This section searches 11 crystals with the half-Heusler structure for a maximum zone-centre phonon frequency without LO shift of 347.08 cm⁻¹, within 7.00 cm⁻¹. Calculations are done individually with the unnamed code, using r2SCAN. Values of volume per atom for each candidate, from earlier calculations, are listed below.

```
candidate  volume per atom (Å³)
TiPtGe                    17.53
TaIrGe                    17.85
TiNiSi                    14.18
RbCuSe                    29.12
AlCuAg                    16.83
CuAgPt                    16.55
YHF                       13.07
ZrPtSn                    21.62
PdGeAs                    18.60
ScPdSn                    21.55
LaPdSn                    26.93
```

In earlier results for crystals with the half-Heusler structure, volume per atom and maximum zone-centre phonon frequency without LO shift mostly change in opposite directions. Candidates are chosen accordingly. ZrPtSn is calculated first and gives 191.14 cm⁻¹. Since the value is below the target, TaIrGe is chosen next for its smaller volume per atom of 17.85 Å³. It yields 208.38 cm⁻¹. The result falls short of the target. The next candidate has a smaller volume per atom: TiNiSi (14.18 Å³), which gives 342.24 cm⁻¹. The crystal therefore matches the target, and no further candidates are needed.